At what pressure does the lattice parameter c of AlB7N8 (Cm) reach 8.9642 Å, to within 0.0060 Å? This is answered with a series of PBE+D3(BJ) calculations in VASP. The permitted settings are fixed at 0, 1, 2 and 4 GPa, and no other values can be requested.

We start at 0 GPa, which gives 8.8433 Å. With the first run at the limit of the range giving too low a value, the remaining settings all lie on one side of it. Of these, 1 GPa is taken next. The result is 8.8752 Å. Drawing a straight line through the two most recent points suggests about 3.8 GPa. The closest setting that can be used is 4 GPa, yielding 8.9601 Å. The result is close enough to 8.9642 Å, and the search stops here after three runs.

Each run discussed in this section appears in the table below, listed in the order in which it was made.

```
pressure (GPa)   c (Å)
0               8.8433
1               8.8752
4               8.9601
```